The in-plane stress of Fe3Co8Pd (P2/m) depends on the biaxial strain in the (010) plane, and the task is to find the setting at which it equals −4.117 GPa within 0.300 GPa. All calculations use PET-OMat-S in UPET 0.3.1. For this question, the available settings are -2, -1, +1 and +2 %. Runs at any setting in between cannot be made.

The initial run is made at +1 % and gives 1.396 GPa. More stretching needs more tensile stress, as is known from physics. With the current value too high, this fixes the side on which the next setting lies, and −1 % was therefore run. Its result was −1.734 GPa. By a linear estimate from the two most recent runs, the target lies at about −2.5 %. The calculation at the nearest available setting, −2 %, gives −3.927 GPa. The value now agrees with the target of −4.117 GPa within the tolerance, and the search is complete after three runs.